## Finding the biaxial strain in the (0001) plane at which HfTi4C2N3 (R3m) has a given in-plane stress

The task is to find the biaxial strain in the (0001) plane at which HfTi4C2N3 (R3m) has an in-plane stress of −4.720 GPa. A deviation of 0.400 GPa is allowed. Each run is a calculation with GFN1-xTB, done in tblite 0.8.0. Calculations are available only at -1, -0.5, +0.5 and +1 %.

We start at +0.5 %. The result is 2.156 GPa. We have a value that is too high. It is known that more stretching needs more tensile stress. This points to −1 % as the next setting. That run gives −4.626 GPa. The result lies within the tolerance. We are done after two runs.